### Crystals that contain sulfur: screening by mean nearest-neighbour distance

Which of 12 crystals that contain sulfur has a mean nearest-neighbour distance of 2.664 Å, within 0.020 Å? To answer this, the mean nearest-neighbour distance is computed for each candidate in turn, with r2SCAN+rVV10 in VASP. For each candidate, the mean atomic mass is known in advance. The values are:

| candidate | mean atomic mass (u) |
|---|---|
| Sn4Te2Se3S2O (Pm) | 87.3 |
| Sn2SeS (Pmm2) | 87.1 |
| ReWSeS3 (P3m1) | 90.9 |
| W3Te4S2 (P1) | 125.1 |
| PbS (NiAs type) | 119.6 |
| Li4Se3S (P3m1) | 37.1 |
| B2S3 (P3_121) | 23.6 |
| Li2MnSnS4 (Pc) | 39.5 |
| NbWTe3S (P3m1) | 115.3 |
| MgSnTeS (R3m) | 75.7 |
| NbWSe3S (P3m1) | 91.0 |
| MgCdSeS (P3m1) | 61.9 |

In selecting candidates, use was made of the observation that crystals that contain sulfur with a higher mean atomic mass mostly have a larger mean nearest-neighbour distance, according to earlier results. ReWSeS3 is calculated first and gives 2.419 Å. To raise the result, a candidate with a higher mean atomic mass is selected: PbS (119.6 u), giving 2.990 Å. From the last two results, a linear estimate gives a mean atomic mass of roughly 103.2 u. The nearest remaining candidate, NbWTe3S, has 115.3 u and gives 2.665 Å. As the result lies within the tolerance, the search ended with this crystal.